Finding the thickness of a film with (110) faces that sets the electron affinity of CdS (zinc blende)

Which thickness of a film with (110) faces brings the electron affinity of CdS (zinc blende) to 3.895 eV? We accept results within 0.030 eV. Each run is done with VASP 6.6.1 at the PBEsol level. The list of possible settings is fixed: 4.2, 6.2, 8.3 and 10.4 Å. Runs at other settings are not possible.

The first run, at 10.4 Å, gives 4.403 eV. The opening run used one end of the settings. Its value is above what we want. Only the settings on one side can help now. With 8.3 Å, the result is 4.334 eV.

The last change helped but did not reach the target. We go further, to 4.2 Å, and get 3.874 eV. This value is close enough to the target of 3.895 eV. The search took three runs.